The aim is to find, among 9 crystals of space group F-43m, one with a band gap of 4.96 eV within 0.20 eV. Candidates are calculated one after the other with PBEsol in VASP. Structural relaxation was done separately, with PBE, before these calculations. The following table lists the mean atomic mass of each candidate, which is already available.

```
candidate   mean atomic mass (u)
Be4CdCu                       35
CsLiCrO4                      37
SrCaHfTiO6                    45
HfSiO4                        45
KSrTiBiO6                     48
Au4PbBi                      201
ScTaMo4                      102
ScZnAlPd                      61
ZrSiO4                        31
```

For crystals of space group F-43m, earlier results indicate that the band gap is mostly smaller where the mean atomic mass is higher. The choice of candidates follows this.

We start with Be4CdCu, which gives 0.00 eV. Below the target, the search moves to a lower mean atomic mass and takes ZrSiO4 (31 u). This gives 5.01 eV. With a result inside the tolerance, this is the crystal sought, found after two runs.